For Si (P6_3/mmc), the thickness of a hydrogen-capped film with (11-20) faces is sought at which the minimum direct gap equals 1.338 eV within a tolerance of 0.090 eV. The calculations are done with PBEsol in Quantum ESPRESSO. The settings for which runs can be made are limited to 3.8, 7.7, 11.5 and 15.3 Å. Values between or beyond these cannot be calculated.

The search begins at 7.7 Å, where the result is 1.877 eV. This exceeds the target. To learn which way to go, a second run is made at 11.5 Å, which gives 1.310 eV. The result agrees with the target of 1.338 eV within the tolerance, so the search is complete after two runs.